**WSiO5 (Pm): minimum direct gap against biaxial strain in the (001) plane**

Which biaxial strain in the (001) plane brings the minimum direct gap of WSiO5 (Pm) to 2.574 eV? We accept results within 0.006 eV. Each run is done with GPAW at the PBE level. The geometries come from an earlier relaxation with PBEsol. Only the settings 0, +0.5, +1 and +1.5 % are available for runs.

The search begins at 0 %, with a result of 2.619 eV.
Run one sat at the edge of the available settings. The value it gave was too high. So the search can only move one way from here. Next up is +0.5 %, which gives 2.574 eV.
That is close enough to 2.574 eV. We stop after two runs.